Searching among crystals that contain lithium for a wanted maximum zone-centre phonon frequency without LO shift

Target: a maximum zone-centre phonon frequency without LO shift of 737 cm⁻¹, with a tolerance of 20 cm⁻¹. Candidates: 9 crystals that contain lithium. Each is calculated in turn with MACE-MPA-0 in MACE. From earlier calculations, the bulk modulus of each candidate is already known:

| candidate | structure | bulk modulus (GPa) |
|---|---|---|
| LiGaNiCl6 | P-31c | 43 |
| Li6PtPb2 | P-62m | 30 |
| Na3LiBr4 | P-43m | 15 |
| Li2LaCd | Heusler | 23 |
| Li2PbO2 | C2/c | 41 |
| Ca2LiInO4 | P4/mmm | 88 |
| Li3LaMn2 | P6/mmm | 35 |
| BaSrLi8B4O12 | Cmmm | 66 |
| LiAg3O2 | R-3m | 60 |

We choose candidates with one rule in mind: in earlier results for crystals that contain lithium, those with a higher bulk modulus mostly had a higher maximum zone-centre phonon frequency without LO shift.

We start with Li6PtPb2. Its maximum zone-centre phonon frequency without LO shift comes out as 325 cm⁻¹.

The result is below the target, which points to a crystal with a higher bulk modulus. For LiAg3O2, with a bulk modulus of 60 GPa, the value obtained is 752 cm⁻¹.

This is the crystal we were looking for, so the search ends here.